This search varies the biaxial strain in the (001) plane for Mg4CuO5 (I4/mmm). The target in-plane stress is 5.6 GPa, within 0.6 GPa. Each run is a calculation with PBEsol in VASP 6.6.1. Runs are possible only at -2, -1, +1 and +2 %.

At +1 %, the first run gives 2.9 GPa. Result so far: too low. From physics, more stretching needs more tensile stress. The search therefore continues with +2 %, which gives 5.4 GPa. The target 5.6 GPa is met within the tolerance. The search ends here.